The mean nearest-neighbour distance of GaInO3 (R32) is to reach 2.0403 Å, within 0.0010 Å, by a suitable choice of shear strain between [0001] and [1-100]. Calculations with PBE in Quantum ESPRESSO find it. We may compute the crystal at 0, +1.5, +3 and +4.5 % and at no other setting.

A first run at +4.5 % yields 2.0340 Å. Since the first run sat at the end of the range and came out too low, the search can move in one direction only. Step: +1.5 %, giving 2.0475 Å. The last two runs, joined by a straight line, meet the target at about +3.1 %. At +3 %, the nearest setting, the result is 2.0408 Å. This matches 2.0403 Å within the tolerance, which ends the search.

The following table summarizes every run described above, in order.

| strain (%) | mean nearest-neighbour distance (Å) |
|---|---|
| 4.5 | 2.0340 |
| 1.5 | 2.0475 |
| 3 | 2.0408 |